**Density of NiSi (Pmmn) as a function of biaxial strain in the (010) plane**

At which biaxial strain in the (010) plane does the density of NiSi (Pmmn) reach 6.463 g/cm³, within 0.004 g/cm³? We answer this with calculations using LDA in CP2K 2026.2. Runs can be done at 0, +1.2, +2.4 and +3.6 %, and at no other setting.

The first setting tried is +2.4 %, which gives 6.471 g/cm³. The next run uses +3.6 % and gives 6.462 g/cm³. This choice follows from two facts: the value so far is too high, and stretching a crystal usually lowers its density. This is within the tolerance, so the search ends. Exactly 6.463 g/cm³ would lie at about +3.47 %, by interpolation between the runs.